I was looking for one among 11 crystals that contain indium with a band gap of 0.938 eV, to within 0.050 eV. Each candidate was calculated in turn in GPAW 26.7.0 using PBE. The structures were not relaxed in these runs, as that had already been done with PBEsol. The mean atomic mass of each candidate was already known and is listed below.

| candidate | structure | mean atomic mass (u) |
|---|---|---|
| Ga3In3Sb2As4 | P3m1 | 91 |
| Ga2InN3 | R3 | 49 |
| YSc4In3N8 | Pm | 45 |
| LaScAlInO6 | I-4 | 42 |
| In4SbAs3 | Cm | 101 |
| In4AsPN2 | Pm | 74 |
| GaIn2Sb3 | P3m1 | 111 |
| In4I2BrCl | Cm | 104 |
| Ga3InTl2P6 | P-4m2 | 77 |
| Sc2In | P6_3/mmc | 68 |
| In4SeS3 | Pm | 79 |

In earlier results for crystals that contain indium, the band gap was mostly smaller when the mean atomic mass was higher, which I used to pick the next candidate.

My first pick was GaIn2Sb3, with a result of 0.000 eV. Since the value was too low, I went for Ga3InTl2P6, with a lower mean atomic mass of 77 u. It came out at 0.450 eV. Too low, so I moved to a lower mean atomic mass and tried Sc2In, whose mean atomic mass is 68 u. The result was 0.000 eV. The step to Sc2In led away from the target, against expectation, so the mean atomic mass did not tell the whole story. The search continued. Since the value was too low, I went for LaScAlInO6, with a lower mean atomic mass of 42 u. It came out at 1.981 eV. The last two points, on a straight line, pointed to a mean atomic mass of about 56 u. Among the remaining crystals, Ga2InN3 with 49 u was closest. It gave 0.917 eV. The result was within the tolerance, so the search among the crystals ended here after five runs.